The task is to find which of 9 crystals of the WC type has an entropy at 298 K of 21.97 J/(K·mol of atoms), within 0.80 J/(K·mol of atoms). The entropy at 298 K is calculated for one candidate at a time with PET-OMAD-S in UPET 0.3.1. Earlier calculations provide the volume per atom for the candidates as follows.

| candidate | volume per atom (Å³) |
|---|---|
| ZrSe | 19.4 |
| ZrS | 17.3 |
| TaC | 11.3 |
| IrRu | 13.7 |
| VN | 8.3 |
| MoC | 10.2 |
| ZrTe | 23.4 |
| MgPt | 15.9 |
| CuRu | 12.6 |

Earlier results for crystals of the WC type show that those with a larger volume per atom mostly have a higher entropy at 298 K. The search uses this to choose the next candidate. Calculation of IrRu comes first and gives 30.31 J/(K·mol of atoms). With the value too high, VN follows, with a smaller volume per atom of 8.3 Å³. It yields 10.91 J/(K·mol of atoms). Linear estimate from the last two results: a volume per atom of about 11.4 Å³. Nearest candidate left: TaC, with 11.3 Å³, giving 21.76 J/(K·mol of atoms). This crystal is the one that was looked for, and the search ends after three runs.